Searching crystals that contain titanium for a given elastic constant C11

This entry searches 8 crystals that contain titanium for an elastic constant C11 of 300.05 GPa within 7.00 GPa, calculating one candidate at a time by SevenNet-0 in SevenNet.

The following table collects the volumes per atom of the candidates, taken from earlier calculations.

| candidate | volume per atom (Å³) |
|---|---|
| BaSr2Ti3O9 (P-3m1) | 12.56 |
| La2Ti3AuSi4 (P-4m2) | 19.79 |
| TiPbTeO2 (P4/mmm) | 18.51 |
| TiCu2Ag (F-43m) | 14.66 |
| Ti3V3Si2Ge (P-6) | 14.60 |
| Sr2TiPbO6 (P4/mmm) | 13.96 |
| TiO2 (fluorite) | 9.35 |
| TiTaPb2O6 (P4/mmm) | 13.22 |

The choice is guided by a trend seen earlier for crystals that contain titanium. Where the volume per atom is larger, the elastic constant C11 is mostly lower.

A first calculation, for Sr2TiPbO6, gives an elastic constant C11 of 249.04 GPa.

The result stays under the target, so the next candidate should have a smaller volume per atom. For BaSr2Ti3O9, with 12.56 Å³, I get 297.26 GPa.

This crystal meets the target of 300.05 GPa, so the search ends here.